Using r2SCAN in VASP 6.6.1, we calculate the volume per atom of 11 crystals of space group P6/mmm one at a time until one comes to 12.777 Å³, within 0.400 Å³. For every candidate we already know the mean atomic mass, given in the following table.

| candidate | mean atomic mass (u) |
|---|---|
| CdCu5 | 71.69 |
| HfSi2 | 78.22 |
| AlP2 | 29.64 |
| ScNi3B2 | 40.44 |
| MgMn6Ge6 | 60.75 |
| BaGaAu4 | 165.82 |
| LaGe2 | 94.72 |
| ScCo5 | 56.60 |
| LaCo5 | 72.26 |
| YCo5 | 63.93 |
| MgCo6Ge6 | 62.59 |

Within crystals of space group P6/mmm, earlier results show the mean atomic masses and volumes per atom mostly rising together, with a higher mean atomic mass usually meaning a larger volume per atom. This is what guides our choice. ScNi3B2 goes first, with a volume per atom of 10.321 Å³. To bring the result up, we choose MgMn6Ge6, whose mean atomic mass is higher at 60.75 u. The calculation gives 14.305 Å³. Going by a linear estimate through the last two results, the target lies at a mean atomic mass near 52.96 u. Among the remaining crystals, ScCo5 is closest with 56.60 u, and it gives 12.939 Å³. Its value matches the target of 12.777 Å³ within the tolerance, so this is the crystal the search was meant to find.